**Solution: choosing the pressure that gives Si3Ge2Sn3C4 (P3m1) its wanted mean nearest-neighbour distance**

The task is to find the pressure at which Si3Ge2Sn3C4 (P3m1) has a mean nearest-neighbour distance of 2.0469 Å, within 0.0009 Å. The runs use r2SCAN+rVV10 in the unnamed code. Runs can be done only at 0, 1, 2, 3 and 4 GPa.

To begin, 0 GPa is tried, giving 2.0653 Å. So far the result is too high, and pressure usually brings the atoms closer together. This points to 2 GPa as the next setting. It gives 2.0560 Å. From the last two runs, a linear estimate gives about 4.0 GPa. Of the settings available, 4 GPa is nearest: 2.0474 Å. Here the result meets the target of 2.0469 Å within the tolerance, and the search is finished.